### Screening crystals that contain selenium by minimum direct gap

The aim is a crystal with a minimum direct gap of 0.8 eV, within 0.1 eV, chosen from 9 crystals that contain selenium. Candidates are calculated one by one with rev-vdW-DF2 in CP2K 2026.2.

The table below lists the mean nearest-neighbour distance of every candidate, taken from earlier calculations.

```
candidate   structure  mean nearest-neighbour distance (Å)
Mg3ZnSe4         R-3m                                2.740
ScZn2Se3F       P-6m2                                2.525
PbSe        rock salt                                3.120
Cd5PbSe3S3       P3m1                                2.625
WMo3Se8         P-6m2                                2.550
Sn4Se7S          P3m1                                2.757
Bi2Se3           R-3m                                2.949
Pb4Te2SeS          Pm                                3.037
Al2SeS          P-6m2                                2.400
```

Earlier results tell me that, for crystals that contain selenium, the minimum direct gap mostly goes down when the mean nearest-neighbour distance goes up. This guides which candidate I try next.

I start with ScZn2Se3F, whose minimum direct gap comes out at 1.2 eV.

The result is too high. The next candidate should have a larger mean nearest-neighbour distance, so I take Sn4Se7S, with 2.757 Å, and obtain 0.5 eV.

Drawing a straight line through the two latest points, I expect the target at a mean nearest-neighbour distance of about 2.658 Å. I take Cd5PbSe3S3, at 2.625 Å, the nearest one left, and obtain 0.8 eV.

That meets the target 0.8 eV within the tolerance, so the search ends with this crystal.